In this example, the pressure is sought at which the density of Ga3B3P2N4 (P3m1) reaches 4.42 g/cm³, within 0.02 g/cm³. The question is answered by calculations with rev-vdW-DF2 in VASP. Runs are restricted to a fixed set of settings, namely 0, 1.5, 3, 4.5 and 6 GPa.

First, the calculation is run at 0 GPa, giving 4.16 g/cm³. So far the result is too low. It is known that pressure raises the density. Accordingly, 3 GPa is tried next, and 4.41 g/cm³ is obtained. The result is close enough to the target, 4.42 g/cm³, and no further runs are needed. In total, two runs were made.